The task is to find, among 12 crystals with the Heusler structure, a crystal whose elastic constant C11 is 191.37 GPa. A deviation of 10.00 GPa is allowed. The calculations use PBEsol in GPAW, one crystal after another. The table lists the mean nearest-neighbour distance for each candidate. These values come from earlier calculations.

| candidate | mean nearest-neighbour distance (Å) |
|---|---|
| MnGaNi2 | 2.4796 |
| Lu2MgAl | 3.0749 |
| TiAlRu2 | 2.6111 |
| ScGaAg2 | 2.8117 |
| KNa2Sb | 3.3228 |
| Li2CdSn | 2.8665 |
| LiIn2Ir | 2.7882 |
| KNa2Bi | 3.3920 |
| Fe2ReSi | 2.4805 |
| KNa2As | 3.1733 |
| KAg2Sb | 3.0808 |
| KNa2P | 3.1013 |

To choose, we look at earlier results for crystals with the Heusler structure. There, a lower elastic constant C11 mostly goes with a larger mean nearest-neighbour distance.

For KNa2Sb, the first candidate, we get 33.25 GPa. The result lies below the target. So we turn to Li2CdSn, which has a smaller mean nearest-neighbour distance of 2.8665 Å. Its value is 47.63 GPa. This is too low. So we pick a crystal with a smaller mean nearest-neighbour distance: MnGaNi2, with 2.4796 Å. It gives 190.37 GPa. This crystal meets the target of 191.37 GPa. We stop after three runs.